This search examines 12 crystals that contain silicon for a density of 4.738 g/cm³, with a tolerance of 0.100 g/cm³. Each candidate is calculated individually with PBE, using VASP 6.6.1. Known values of the mean atomic mass are listed for each candidate in the table below.

```
candidate           mean atomic mass (u)
Si2PbC3 (P3m1)                        50
Si3SnC4 (P-43m)                       31
Zr3CoNi2Si3 (P3m1)                    59
Si7Ge (R3m)                           34
SiGe3Sn4 (Pm)                         90
Co4CuSi7 (P-43m)                      41
ZrSiS4 (Cmmm)                         41
SrMnSi2 (I4/mmm)                      50
TiCoRuSi6 (Imm2)                      42
YbSi (Cmcm)                          101
Hf2TiSiO8 (I-4m2)                     47
Zr3Si3N8 (Imm2)                       34
```

In earlier results for crystals that contain silicon, the crystals with a higher mean atomic mass mostly also have a higher density. The search makes use of this.

For ZrSiS4, the first candidate, the density comes out as 3.386 g/cm³.

This is too low, so a crystal with a higher mean atomic mass is taken next. The choice is Zr3CoNi2Si3, with a mean atomic mass of 59 u, and it gives 5.872 g/cm³.

The value is above the target. A lower mean atomic mass is therefore sought, and TiCoRuSi6 (42 u) is calculated next, giving 4.784 g/cm³.

It is thus the crystal that was sought, and the search ends here.